At which biaxial strain in its plane does the maximum atomic spin moment of CrBrO (single layer) reach 2.423 μB, within 0.006 μB? PBEsol calculations in Quantum ESPRESSO 7.5 are used to find out. Only -3, -1.5, 0, +1.5 and +3 % can be used as settings for the runs.

We start at 0 % and obtain 2.394 μB.

This is too low, and one run does not show which way to go. A second run at -1.5 % gives 2.362 μB.

A straight line through the two latest results crosses the target at roughly +1.4 %. With +1.5 % as the nearest available setting, the run gives 2.425 μB.

With the result this close to 2.423 μB, within the tolerance, no further runs are needed. The search took three runs.